Among 14 crystals that contain indium, one with an elastic constant C33 of 297 GPa within 10 GPa is sought. SevenNet-l3i5 calculations in SevenNet 0.13.0, one candidate at a time.

The formation energy of the candidates, from earlier calculations:

```
candidate    structure  formation energy (eV/atom)
Mg2Al3InO8        R-3m                      −2.653
GaInSe3           R-3c                      −0.306
In3AsPN           P3m1                       0.019
InAg9SnSb         P4mm                      −0.004
AlInO2            R-3m                      −1.967
Sr5AlIn4        P4/mmm                      −0.354
In5As4P            R3m                      −0.230
Ga2In2SbAs3        R3m                      −0.208
MgScInC          P-6m2                      −0.169
InTlAs2          P-4m2                      −0.052
GaInS2          P4/mmm                      −0.406
YSc2InN4        I4/mmm                      −1.278
In2CO              R3m                      −0.179
InAgSe          P4/mmm                       0.058
```

Earlier results for crystals that contain indium show that a higher formation energy mostly goes with a lower elastic constant C33. This guides the choice of candidates. InTlAs2 first. Its elastic constant C33 comes out as 57 GPa. Since the result falls short, the next pick has a lower formation energy: AlInO2 at −1.967 eV/atom, yielding 304 GPa. Match found after two runs: this crystal meets 297 GPa within tolerance.